### Determination of the biaxial strain in the (0001) plane at which Y (hcp) attains a prescribed density of states near the Fermi level

The task is to find the biaxial strain in the (0001) plane at which the density of states near the Fermi level of Y (hcp) reaches 1.968 states/eV per atom, within 0.005 states/eV per atom. This is answered by calculations with PBEsol in VASP. A run may be performed at each of the settings -1.2, 0, +1.2 and +2.4 %, but at no other setting.

At +2.4 %, the first calculation yields 1.863 states/eV per atom.

The first run, at the extreme setting, gave a value that was too low, which leaves only one direction open. The run at +1.2 % comes next and yields 1.902 states/eV per atom.

The straight line through the two most recent results meets the target at roughly -0.8 %. At -1.2 %, the nearest setting available, the result is 1.971 states/eV per atom.

At -1.2 %, the value of 1.971 states/eV per atom meets the target of 1.968 states/eV per atom, and the search is complete after three runs.